We have 11 crystals that contain molybdenum and want one with a transverse speed of sound of 4.248 km/s, give or take 0.080 km/s. Each candidate gets its own PET-MAD-S 1.6 calculation in UPET 0.3.1. The search can draw on the mean atomic mass, known for all candidates and listed below.

| candidate | structure | mean atomic mass (u) |
|---|---|---|
| NbMo | Cmme | 94.4 |
| HfTiMo2S8 | C2/m | 56.2 |
| Zr2W3MoN6 | Cm | 76.2 |
| W3MoO12 | P4/mmm | 52.5 |
| TaRe2Mo | P2/m | 162.3 |
| TiMo3 | P4/mmm | 83.9 |
| Ti3Mo5N8 | Pmm2 | 46.0 |
| WMo2Si6 | C222 | 60.5 |
| WMo2C3 | R32 | 68.6 |
| TaMoSiC | R3m | 79.2 |
| NbVMo2O8 | P2/m | 38.6 |

The search draws on a trend in earlier results for crystals that contain molybdenum. Those with a higher mean atomic mass mostly show a lower transverse speed of sound.

We begin with NbVMo2O8, which gives 4.389 km/s. That is too high, so we pick a crystal with a higher mean atomic mass: Ti3Mo5N8, with 46.0 u. It gives 4.724 km/s. Here the rule of thumb fails: Ti3Mo5N8 lands further from the target, and the mean atomic mass proves only a rough guide. The search continues. To bring the value down, we try WMo2Si6, with a mean atomic mass of 60.5 u, which is higher. It returns 4.288 km/s. The result for WMo2Si6, 4.288 km/s, meets the target, and the search ends after three runs.